**Workflow record: density of ZrHfCr2W2 (Imm2) controlled by strain along [010] under uniaxial stress**

This search looked for the strain along [010] under uniaxial stress that brought the density of ZrHfCr2W2 (Imm2) to 12.56 g/cm³, with a tolerance of 0.01 g/cm³, using PBEsol in VASP. The set of settings at which runs could be made was restricted to -0.8, 0, +0.8 and +1.6 %.

At -0.8 %, the first run gave 12.66 g/cm³. The current value was too high, and stretching a crystal usually lowers its density. Accordingly, 0 % was chosen as the next setting. Its run gave 12.63 g/cm³.

The last two runs, joined by a straight line, pointed to about +1.87 %. At +1.6 %, the closest available setting, the result was 12.56 g/cm³. This value was accepted as within the tolerance, which ended the search.

All runs were recorded in the following table in the sequence in which they were made.

| strain (%) | density (g/cm³) |
|---|---|
| -0.8 | 12.66 |
| 0 | 12.63 |
| 1.6 | 12.56 |